The biaxial strain in the (001) plane at which LaAlO3 (cubic perovskite) reaches a target in-plane stress

The task is to set the biaxial strain in the (001) plane so that the in-plane stress of LaAlO3 (cubic perovskite) is 3.493 GPa, give or take 0.900 GPa. We use PBEsol+D3(BJ) calculations in SIESTA 5.4.2. Only the following settings are possible for the runs: -2, -1, +1 and +2 %.

We begin with a run at +2 %. It gives 7.774 GPa. It is known that more stretching needs more tensile stress. The current value is too high, so the next setting was +1 %. This run gave 4.080 GPa. This is within the tolerance, and the search is finished.